So we have 8 films that contain sulfur to pick from. Target electron affinity: 0.9 eV, tolerance 0.1 eV. Calculations are HSE06@PBE in GPAW 26.7.0, one crystal at a time. One thing to know: the crystal structures came from an earlier relaxation with PBEsol.

Each candidate has a known band gap from earlier calculations. They are listed below.

\begin{tabular}{lrrr}
\hline
candidate & crystal structure & film & band gap (eV) \\
\hline
Li2S(111) & antifluorite & 16.4 Å & 4.40 \\
ZnHgS2(11-20) & R3m & 5.9 Å & 2.54 \\
Zn3Se2S(100) & Cmc2\_1 & 5.9 Å & 3.56 \\
GaInS3(11-20) & R3c & 12.7 Å & 2.44 \\
AgGaS2(110) & I-42d & 12.0 Å & 2.75 \\
LiGaS2(100) & Pmn2\_1 & 13.3 Å & 3.34 \\
Zn2TeS(10-10) & – & 7 Å, S at the surface & 2.75 \\
Ga2S3(010) & Cc & 6.4 Å & 3.10 \\
\hline
\end{tabular}

For films that contain sulfur, a larger band gap mostly goes with a smaller electron affinity. That is what earlier results show. So it guides our choice.

1. First candidate: AgGaS2(110). Result: 4.0 eV.
2. That's above the target. We go for a larger band gap: Li2S(111), with 4.40 eV. Result: 0.9 eV.

So the answer is Li2S(111), with 0.9 eV. We needed two runs to get there.